**Which biaxial strain in the (100) plane gives CaBr2 (Pnnm) the density we want?**

We want to know at which biaxial strain in the (100) plane the density of CaBr2 (Pnnm) comes to 3.37 g/cm³, allowing 0.01 g/cm³ either way. vdW-DF-cx calculations in SIESTA 5.4.2 will tell us. In this exercise, calculations are limited to -2.4, -1.2, 0, +1.2 and +2.4 %.

Our first run is at 0 %. The result is 3.43 g/cm³. The current value is too high. We know that stretching a crystal usually lowers its density. That points to +2.4 % as the next setting, and it gives 3.37 g/cm³. This lies within the tolerance of the target, so no further runs are needed.